Which of 12 crystals of space group Imma has a band gap of 1.93 eV, within 0.20 eV? We calculate the band gap for one candidate at a time with PW91 in FLEUR. All calculations use structures relaxed beforehand with PBE. The table below lists the known mean atomic mass for every candidate.

```
candidate  mean atomic mass (u)
Zr3TiN2                   58.26
ZrVW                     108.67
SrHfO3                    62.82
Sn2BiSbO7                 61.83
AlInO3                    37.96
ZrHfSi2S2                 65.00
SrSnO3                    50.87
BaCaCl2F2                 47.72
ZrNbMn                    79.69
BaSrCl2F2                 55.64
SrTiO3                    36.70
ScHfAlGa                  80.04
```

Earlier results for crystals of space group Imma show that those with a higher mean atomic mass mostly have a smaller band gap. This guides the choice of the next candidate. For the first candidate, Zr3TiN2, the calculation yields a band gap of 0.00 eV. Too low, so we turn to AlInO3, whose mean atomic mass of 37.96 u is lower. It gives 1.70 eV. Since the value is too low, the next choice is SrTiO3, with a lower mean atomic mass of 36.70 u. The calculation returns 1.89 eV. With this result, the crystal matches the target, and the search finishes.